Searching among crystals of space group P-43m for a crystal with a set band gap

Among 9 crystals of space group P-43m, I look for one whose band gap is 3.59 eV within 0.10 eV. Each candidate gets its own RPBE calculation in Elk. I took the structures from an earlier relaxation with PBEsol. The table below lists the mean atomic mass of each candidate, which is already known.

| candidate | mean atomic mass (u) |
|---|---|
| InB3N4 | 25.41 |
| Al4P3N | 26.86 |
| VHgPb3P4 | 110.78 |
| VCu3S4 | 46.23 |
| VCu3Se4 | 69.68 |
| Cd4Te3S | 108.06 |
| Al4AsP3 | 34.47 |
| AlB3N4 | 14.43 |
| VCu3Te4 | 94.00 |

The choice follows what earlier results show for crystals of space group P-43m, namely that the band gap tends to fall as the mean atomic mass rises.

1. The first candidate is InB3N4, with a band gap of 3.48 eV.
2. The result is below the target. Next is AlB3N4, with a lower mean atomic mass of 14.43 u, which gives 3.65 eV.

This crystal meets the target, and I end the search.